Our question is this: which biaxial strain in the (001) plane brings the density of AlInAsP (Pmm2) to 4.353 g/cm³, to within 0.009 g/cm³? To find out, we run calculations with PBEsol in GPAW. We can only run the calculations at the following settings: -3, -2, -1 and 0 %. Values in between are not available.

At 0 %, the first calculation gives 4.287 g/cm³.

The current result is too low. We can use what we know, namely that stretching a crystal usually lowers its density, to pick -1 % as the next setting. It gives 4.326 g/cm³.

A straight line through the last two runs reaches the target at about -1.7 %. The nearest setting available is -2 %, and it gives 4.369 g/cm³.

So the search ends without a match. The target, 4.353 g/cm³, lies between the results of the neighbouring settings -2 % and -1 %, and neither is close enough. Of the two, -2 % comes closest with 4.369 g/cm³. If we join the two results with a straight line, it crosses the target at about -1.6 %.